### Setting the lattice parameter c of NaCoO2 (R-3m) by adjusting the share of Co replaced by Ti

The aim is to find the share of Co replaced by Ti at which the lattice parameter c of NaCoO2 (R-3m) equals 16.181 Å to within 0.040 Å. I use SevenNet-0 calculations carried out with SevenNet. For this question I was limited to 0, 33.3, 66.7 and 100 %.

A first calculation at 100 % results in 16.510 Å. My first result, obtained at one limit of the settings, exceeded the target. With only one direction left to explore, I ran 33.3 % next and obtained 16.181 Å. With 16.181 Å at 33.3 %, the target of 16.181 Å is reached after two runs.